## A worked search: maximum zone-centre phonon frequency without LO shift across crystals with the Heusler structure

In this example we search 14 crystals with the Heusler structure for one with a maximum zone-centre phonon frequency without LO shift of 322 cm⁻¹, within 5 cm⁻¹. Each candidate's maximum zone-centre phonon frequency without LO shift is calculated in turn with PBEsol in the unnamed plane-wave code. For every candidate we already know the mean atomic mass, as shown in the following table.

```
candidate  mean atomic mass (u)
LiIn2Ge                    77.3
CrCo2Ge                    60.6
Ti2CrPt                    85.7
MnAlNi2                    49.8
AlRu2W                    103.2
TaNbAl2                    82.0
LuMnRh2                   108.9
Ta2IrW                    184.5
TiMnRh2                    77.2
Ti2TaW                    115.1
TiTaCu2                    89.0
AlGaNi2                    53.5
AlGaRu2                    74.7
MnGaCo2                    60.6
```

For crystals with the Heusler structure, earlier results suggest that the maximum zone-centre phonon frequency without LO shift is mostly lower where the mean atomic mass is higher. This is our guide in choosing the next candidate.

The search starts with CrCo2Ge, for which we obtain 262 cm⁻¹. Since the value is too low, we look for a lower mean atomic mass. MnAlNi2 has 49.8 u, and its result is 325 cm⁻¹. This is close enough, so this crystal is our answer after two runs.